To find a crystal with a mean nearest-neighbour distance of 2.536 Å, within 0.010 Å, among 12 crystals that contain molybdenum, the candidates are calculated successively with rVV10 in the unnamed plane-wave code. The table below gives the mean atomic mass of every candidate, which is known in advance.

```
candidate  structure  mean atomic mass (u)
NbMoTe4       P2_1/m                 116.5
MoSn3Se8       P-3m1                  90.3
TiMoSe2S2       P3m1                  61.0
NbMoS4         P-6m2                  52.8
ZrWMo2Te8         Pm                 124.0
WMo3S8         P-6m2                  60.7
WMoS4          P-6m2                  68.0
WMoP2Cl2       P-6m2                  68.8
Mo4Te5S3        P3m1                  93.2
MoSnSeS3          Pm                  65.0
TiTaMo2O8       Pmm2                  45.7
TaMo2S6         C2/m                  62.8
```

For crystals that contain molybdenum, earlier results suggest that a higher mean atomic mass usually accompanies a larger mean nearest-neighbour distance, and the candidates are chosen with this in mind.

The search begins with TaMo2S6, whose mean nearest-neighbour distance is calculated to be 2.438 Å. Since the value falls short of the target, the next candidate should have a higher mean atomic mass. The choice falls on WMoS4 (68.0 u), which gives 2.438 Å. To raise the result, the search moves to a higher mean atomic mass, selecting MoSn3Se8 (90.3 u). The value obtained is 2.728 Å. A straight line through the preceding two results meets the target at a mean atomic mass of approximately 75.5 u. The candidate closest to this is WMoP2Cl2, with 68.8 u, and it yields 2.534 Å. The result matches the target of 2.536 Å, so this crystal is the one sought.